Which shear strain between [010] and [100] yields a mean nearest-neighbour distance of 2.4663 Å (within 0.0006 Å) for Fe4CoNi (Amm2)? We answer with MACE-MPA-0 calculations in MACE. The set of possible settings consists of 0, +0.75, +1.5 and +2.25 % and nothing in between.

We start at 0 % and obtain 2.4675 Å. The run at the extreme setting returns a value above the target. This leaves settings on one side only, and the next candidate there is +1.5 %. It yields 2.4596 Å. Between 0 % and +1.5 % the value crosses the target, so we pick +0.75 %. The result is 2.4646 Å. We find no setting that satisfies the tolerance. The target 2.4663 Å falls between the results of the adjacent settings 0 % and +0.75 %. The nearer one is 0 %, at 2.4675 Å, and a straight line through both results crosses the target at about +0.31 %.